The search covers 14 crystals that contain selenium. Bulk modulus is calculated successively with PBE+D3(BJ) in VASP 6.6.1 until a value within 1.00 GPa of 30.07 GPa is found. The table lists the volume per atom of every candidate, taken from earlier calculations.

| candidate | structure | volume per atom (Å³) |
|---|---|---|
| Sb4Te5Se | C2/m | 30.60 |
| PtSnSe2S2 | Pm | 21.26 |
| ZnSe | wurtzite | 22.69 |
| NbSeS | R3m | 19.68 |
| PtSnSe2S2 | P2/m | 21.61 |
| PtSnSeS3 | Pm | 20.79 |
| Zn3Te2Se | P3m1 | 26.33 |
| ZrHf2SeS5 | Cm | 22.10 |
| As2Se3 | C2/m | 22.89 |
| Ga2SeS | P3m1 | 22.87 |
| La2Se3 | R-3m | 31.90 |
| SeS5 | P1 | 23.91 |
| TaSe2 | CdI2 type | 21.00 |
| Al2TeSe | R3m | 27.39 |

Trend used for selection, valid for crystals that contain selenium: a larger volume per atom usually goes with a lower bulk modulus, according to earlier results.

The search starts with Sb4Te5Se, which gives 39.40 GPa. The value is too high. La2Se3, whose volume per atom is larger at 31.90 Å³, is calculated next and gives 30.28 GPa. This is the crystal being searched for, and the search ends.